The target here is a density of 3.170 g/cm³ for Si3Ge (Pmm2), accepted within 0.007 g/cm³. Runs at different values of the pressure are calculated with PBEsol in GPAW 26.7.0 until one meets it. Calculations are possible at 0, 1, 2, 3 and 4 GPa. Settings in between these values are not covered.

A first run is made at 0 GPa. It gives 3.136 g/cm³. Because pressure raises the density, and the value so far is too low, the workflow moves to 2 GPa. This run gives 3.205 g/cm³. The last two results define a straight line that reaches the target at about 1.0 GPa. Since the closest setting available is 1 GPa, the next run uses it and gives 3.171 g/cm³. The search is complete after three runs, because this value is within the tolerance.